Adjustment of the effective electron mass of Cd3Se2S (Cmc2_1) through the share of Cd replaced by Mg

The share of Cd replaced by Mg at which the effective electron mass of Cd3Se2S (Cmc2_1) reaches 0.231 mₑ, within 0.001 mₑ, is determined from calculations with r2SCAN in VASP. Runs can be carried out at 0, 33.3, 66.7, 83.3 and 100 % and at no other settings.

A first run at 33.3 % gives 0.173 mₑ.

A second run is required because the first value lies below the target and a single point does not indicate the direction. At 83.3 %, 0.231 mₑ is obtained. This is within the tolerance of the target, 0.231 mₑ, and the search was ended after two runs.